**Search for the strain along [001] under uniaxial stress that gives MnCu5 (P2/m) a target volume per atom**

At which strain along [001] under uniaxial stress does MnCu5 (P2/m) have a volume per atom of 12.53 Å³? A deviation of up to 0.01 Å³ is accepted. The search uses MACE-MPA-0 calculations run in MACE 0.3.16. Only the settings 0, +0.75, +1.5 and +2.25 % are available for runs.

The search starts at 0 %. The result is 12.44 Å³.

Status: the value is too low. Known relation: stretching a crystal usually gives it more volume. Next setting: +0.75 %. Result: 12.49 Å³.

The last two results define a straight line. It meets the target near +1.35 %. The next run is at +1.5 %, the nearest available setting, and gives 12.53 Å³.

The tolerance is met. The search concludes with three runs in total.

All runs from this protocol are collected in the following table. They appear in the order of execution.

| strain (%) | volume per atom (Å³) |
|---|---|
| 0 | 12.44 |
| 0.75 | 12.49 |
| 1.5 | 12.53 |